The question is which of 9 crystals of four elements has an effective hole mass of 0.31 mₑ, within 0.02 mₑ. The effective hole mass is calculated for one candidate at a time with vdW-DF-cx in SIESTA. The following table lists the previously calculated minimum direct gap of each candidate.

| candidate | minimum direct gap (eV) |
|---|---|
| Mg2Cd3Hg3S8 (P222) | 1.0 |
| Mg2ZnCdS4 (Cm) | 2.2 |
| LaBiS2O (P4/nmm) | 0.9 |
| ZrHfPb2O6 (I4mm) | 2.6 |
| MgIn2GeN4 (I-4) | 0.8 |
| Sc2AlInN4 (P4/mmm) | 0.8 |
| Mg2Cd3Hg3Se8 (P222) | 0.5 |
| AlCuAsCl (R3m) | 1.4 |
| Mg2Cd3Hg3Te8 (P222) | 0.6 |

For crystals of four elements, earlier results show that a larger minimum direct gap mostly goes with a larger effective hole mass. This was used to guide the choice.

Starting with ZrHfPb2O6, a value of 0.56 mₑ is found. The value is too high. A candidate with a smaller minimum direct gap, Mg2ZnCdS4 at 2.2 eV, was calculated next and yields 0.48 mₑ. A linear estimate from the last two results places the target near a minimum direct gap of 1.4 eV. The closest remaining candidate is AlCuAsCl, at 1.4 eV, which gives 0.36 mₑ. From a straight line through the two most recent results, a minimum direct gap of about 1.1 eV is expected to meet the target. Mg2Cd3Hg3S8, with 1.0 eV, is nearest among those left and yields 0.31 mₑ. This crystal is thus the one that was sought, found after four runs.